At which biaxial strain in the (001) plane the minimum direct gap of B2SbAs (P-4m2) comes to 0.408 eV, within 0.020 eV, is settled here by calculations with PBEsol in Quantum ESPRESSO. Only the settings 0, +1.2, +2.4 and +3.6 % were available for the runs.

With 0 % as the first setting, the result is 0.827 eV.
A value that is too high at an end of the range leaves just one direction to go. So the search moves to +1.2 %. This run gives 0.771 eV.
The last step went the right way but not far enough, so the next run is at +3.6 %, further on. It gives 0.398 eV.
This is within the tolerance, so the search ends here.